Tuning the lattice parameter a of Sc2AlInN4 (Pmmm) by pressure

Calculations with LDA in CP2K are used to find the pressure that brings the lattice parameter a of Sc2AlInN4 (Pmmm) to 3.0479 Å, within 0.0040 Å. Calculations can be done at 0, 5, 10, 15 and 20 GPa and at no other setting.

The first value, obtained at 0 GPa, is 3.0773 Å. It is known that pressure usually shortens the lattice parameters. With the current value too high, the search continues at 5 GPa, which yields 3.0557 Å.

Moving in the same direction, since the last step did not go far enough, the next run at 10 GPa yields 3.0359 Å. No available setting meets the target. The target of 3.0479 Å falls between the results of the neighbours 5 GPa and 10 GPa, neither of which is close enough, and the nearer one is 5 GPa at 3.0557 Å. Linear interpolation places the target at about 7.0 GPa.